The aim is to find the share of N replaced by P at which AlBN2 (P-4m2) has a volume per atom of 15.956 Å³, within 0.400 Å³. The volume per atom is calculated with PBEsol in VASP. Runs are possible only at the following settings: 0, 25, 50, 75 and 100 %.

A first calculation at 25 % gives 9.784 Å³. The value is too low. With a single run the direction is unknown, so a second run follows at 75 %, giving 13.396 Å³. Continuing in the same direction, the next run is at 100 %. It gives 15.703 Å³. This meets the target of 15.956 Å³ within the tolerance, and the search is complete after three runs.